For Al3InO6 (R3), the share of Al replaced by Ga that gives a formation energy of −2.44 eV/atom within 0.04 eV/atom is determined with MACE-MPA-0, using MACE. Calculations can be carried out at 0, 33.3, 66.7 and 100 % and at no other settings.

A value of −1.90 eV/atom results from the initial run at 100 %. The first run was made at one end of the available settings, and its value was too high. Only settings on one side remain, so 66.7 % was run next. It gave −2.19 eV/atom. A linear estimate from the last two runs places the target at about 38 %. The run is made at 33.3 %, the nearest available setting, and gives −2.46 eV/atom. The target of −2.44 eV/atom is thereby met within the tolerance. No further runs are needed.